Among 8 sheets that contain chlorine, one is sought whose ionisation energy equals 7.0 eV, to within 0.1 eV. Candidates are calculated one after another with HSE06@PBE, using GPAW. Prior to these calculations, the structures were relaxed with PBE+D3(BJ). For each candidate the band gap is known from prior calculations, as set out below.

```
candidate          form  band gap (eV)
ZnCd2Cl6   single layer            5.4
CdCl2          3 layers            4.9
BiClO          3 layers            3.6
CaCdCl4    single layer            5.5
Re3S4Cl    single layer            2.2
In2NCl     single layer            1.8
GaTeCl         3 layers            2.9
MgCdCl4    single layer            5.6
```

In sheets that contain chlorine, a larger band gap has usually been associated with a higher ionisation energy. This observation, limited to sheets that contain chlorine, guides the order in which candidates are examined.

Starting with ZnCd2Cl6, the calculated ionisation energy amounts to 8.9 eV. Because this value is above the target, the next calculation concerns GaTeCl, whose band gap is smaller, at 2.9 eV. It returns 7.0 eV. Accordingly, this is the crystal sought, and no further candidates need to be examined.